I want the thickness of a film with (11-20) faces at which Ga3InSb4 (R3m) has an ionisation energy of 4.84 eV, to within 0.02 eV. To find it, I run PBE calculations in VASP. Only the following settings can be computed: 4.5, 6.7, 8.9 and 11.2 Å.

At 11.2 Å I obtain 4.51 eV.

I began with the setting at the end of the range. The value there is too low, so the remaining candidates all lie on one side, and I continue with 6.7 Å, which gives 4.61 eV.

Since the last step helped but did not reach the target, I go further, to 4.5 Å. The result is 4.84 eV.

I am now within the tolerance of the target and stop after three runs.

All runs from the steps above are listed below in the order I made them.

```
thickness (Å)  ionisation energy (eV)
11.2                             4.51
6.7                              4.61
4.5                              4.84
```